**Solution: choosing the biaxial strain in the (001) plane that gives ZrHfN2 (Pmmn) its wanted density**

Sought is the biaxial strain in the (001) plane that brings the density of ZrHfN2 (Pmmn) to 10.07 g/cm³, to within 0.03 g/cm³, as calculated with PBE in VASP 6.6.1. Results can be obtained for -2, -1, 0, +1 and +2 %, and for no other settings.

A first calculation at -2 % yields 10.69 g/cm³. The value so far is too high. Since stretching a crystal usually lowers its density, the next setting is 0 %, which gives 10.38 g/cm³.

A straight line through the last two runs reaches the target at about +2.0 %. The nearest available setting is +2 %, which gives 10.08 g/cm³. Since this lies within the tolerance of the target value, no further runs are needed.